Which of 11 crystals of space group Pm that contain oxygen has a minimum direct gap of 3.062 eV, within 0.070 eV? Runs with PBEsol in CP2K 2026.2 test one candidate at a time.

Table: formation energy for each candidate, from earlier calculations.

```
candidate   formation energy (eV/atom)
WSnO5                            -1.79
TaNbO5                           -2.82
TaSbO5                           -1.93
HfTi3O8                          -3.17
TaVO5                            -2.58
Ca2ZrSnO6                        -2.67
ZrSnPb2O6                        -1.96
ZrHf2TiO8                        -3.49
ZrHf2GeO8                        -2.93
Ba2SrTi3O9                       -3.23
HfSn3O8                          -1.97
```

Among crystals of space group Pm that contain oxygen, a higher formation energy mostly goes with a smaller minimum direct gap, according to earlier results. We use this to choose the next candidate.

First candidate: TaVO5. Its minimum direct gap comes out at 1.349 eV.

This is too low. The next choice is ZrHf2TiO8, whose formation energy is lower, at -3.49 eV/atom. It gives 3.055 eV.

This crystal is the one sought. The search ends.